The aim is to find the strain along [010] under uniaxial stress at which Al2Ru (Fddd) has a density of 6.198 g/cm³, within 0.006 g/cm³. The density is calculated with PBEsol in VASP. For this search, runs are limited to -1.5, -0.75, 0, +0.75 and +1.5 %.

Run 1 is made at 0 %. Result: 6.261 g/cm³. With the result too high, the search turns to the side indicated by physics: stretching a crystal usually lowers its density. Accordingly, +1.5 % is run next and returns 6.200 g/cm³. The target is met at +1.5 %, with 6.200 g/cm³, after two runs.